Which of 14 crystals that contain cerium reaches a mean nearest-neighbour distance of 2.53 Å within 0.04 Å? We answer this by calculating each candidate in turn with PBE in VASP. The table lists the mean atomic mass of each candidate, which is already known.

```
candidate,structure,mean atomic mass (u)
CeCuAgGe2,I-4m2,91.36
CeCuBi,half-Heusler,137.55
Ce4Cu2AgAu,Pmmm,124.05
CeZr3,Cu3Au type,103.45
CeTaPb2O6,R3,83.15
Ce2AlGaO6,R-3,47.29
Ce2TeO2,I4/mmm,87.97
Ce2SiSnO8,I-4m2,46.25
Ce2TeS2,P-3m1,94.39
CeS,rock salt,86.09
Ce2ZrCoO6,Fm-3m,52.64
CeYCu4Si2Ge2,P4mm,68.46
CeTiSO2,P4/mmm,50.41
CeIrSi3,I4mm,83.32
```

Earlier results for crystals that contain cerium show that those with a higher mean atomic mass mostly have a larger mean nearest-neighbour distance. This guides the choice of candidates. The search starts with Ce2TeS2 and yields 2.90 Å. Too high. The next candidate, CeYCu4Si2Ge2, has a lower mean atomic mass (68.46 u) and yields 2.54 Å. This crystal meets 2.53 Å, and the search concludes.